**Screening films with (11-20) faces that contain tin for a chosen electron affinity**

Among 14 films with (11-20) faces that contain tin, one with an electron affinity of 3.26 eV is sought. The tolerance is 0.07 eV. Candidates are calculated one after another with PBEsol in GPAW.

For each candidate, the band gap is already known from previous calculations. The table collects these values.

| candidate | crystal structure | film | band gap (eV) |
|---|---|---|---|
| NaSnN(11-20) | P6_3mc | 8.3 Å | 0.61 |
| SnPb2Se3(11-20) | P-3m1 | 8.6 Å | 0.71 |
| CdSnAs2(11-20) | R-3m | 4.0 Å | 1.12 |
| SiGe2Sn(11-20) | P3m1 | 6.2 Å, H-capped | 1.78 |
| GeSnTeS(11-20) | R3m | 8.3 Å | 0.65 |
| Ge2Sn(11-20) | P-3m1 | 8.4 Å, H-capped | 0.75 |
| Si2GeSn(11-20) | P3m1 | 4.0 Å, H-capped | 2.47 |
| SiSnC2(11-20) | R3m | 10.0 Å | 0.40 |
| Si3Sn(11-20) | R3m | 6.1 Å, H-capped | 1.37 |
| ZnSnBi2(11-20) | R3m | 4.6 Å | 0.32 |
| CsRbSnF6(11-20) | P3m1 | 9.3 Å | 5.10 |
| MgSnN2(11-20) | P3m1 | 5.1 Å | 0.33 |
| Sn2PbS3(11-20) | P-3m1 | 4.1 Å | 1.38 |
| Si2Ge3Sn(11-20) | P3m1 | 4.0 Å, H-capped | 1.96 |

Within films with (11-20) faces that contain tin, the electron affinity is mostly smaller where the band gap is larger. This rule from earlier results directs the search.

A first calculation for Si2GeSn(11-20) yields an electron affinity of 2.95 eV. The target is higher than this. A smaller band gap is needed. SiGe2Sn(11-20), with 1.78 eV, yields 3.22 eV. This value is close enough to the target. No further crystal is checked.